### Finding the number of layers that gives CdI2 (CdI2 type) a chosen band gap

The goal here is to find the number of layers at which CdI2 (CdI2 type) has a band gap of 2.42 eV, within 0.01 eV. We answer this with PBE+D3(BJ), using VASP. The set of allowed settings is limited to 1, 2, 3 and 4 layers.

As a starting point, we take 4 layers. The result is 2.31 eV.
The first run used a setting at one end of the range, and its value came out too low. Only settings on one side remain, so the next run uses 3 layers. It gives 2.32 eV.
That step was in the right direction, but short of the target. A run further on, at 1 layer, gives 2.43 eV.
This is within the tolerance, so the search ends after three runs.